We want a crystal among 13 crystals of space group Cmm2 whose shear modulus is 117 GPa to within 4 GPa. Each candidate is calculated separately with PET-OMAD-S in UPET. The table lists the volume per atom of each candidate, taken from earlier calculations.

| candidate | volume per atom (Å³) |
|---|---|
| NbAu3Se2S2 | 26.30 |
| ZnCd3Te2Se2 | 29.52 |
| Cs3Rb3IBr2Cl3 | 34.98 |
| Ga2In2SbP3 | 24.67 |
| NbAg3Te2S2 | 28.48 |
| In2B2SbP3 | 19.10 |
| AlGa3Bi2As2 | 26.98 |
| Si5GeSn2 | 23.53 |
| Zn3Al2Ge3N8 | 11.29 |
| Sc2Al3In3N8 | 13.15 |
| Y2Sc3In3N8 | 12.51 |
| TiVW2O8 | 10.53 |
| Si5Sn2Pb | 25.40 |

In earlier results on crystals of space group Cmm2, the shear modulus was mostly lower for those with a larger volume per atom. This trend guides the choice. AlGa3Bi2As2 is calculated first and gives 25 GPa. The value is too low. Moving to a smaller volume per atom, we take TiVW2O8, whose volume per atom is 10.53 Å³, and obtain 115 GPa. With this result, the crystal fits the target of 117 GPa, and no further candidates are needed. The search took two runs.